# Ti2CuW3 (C2): the pressure required for a given lattice parameter a

What pressure brings the lattice parameter a of Ti2CuW3 (C2) to 5.03 Å, within 0.01 Å? This was settled by calculations with PET-OMAD-S, using UPET. Runs can only be carried out at the following settings: 0, 3, 6 and 12 GPa.

First, a run at 0 GPa was made, giving 5.13 Å. The run so far gave a value that is too high, and pressure usually shortens the lattice parameters. This points towards 3 GPa, which was run next and gave 5.10 Å. A linear estimate from the last two runs puts the target at about 10.0 GPa, so the nearest setting available, 12 GPa, was used next. It gave 5.03 Å. This agrees with the target of 5.03 Å within the tolerance. In total, three runs were made.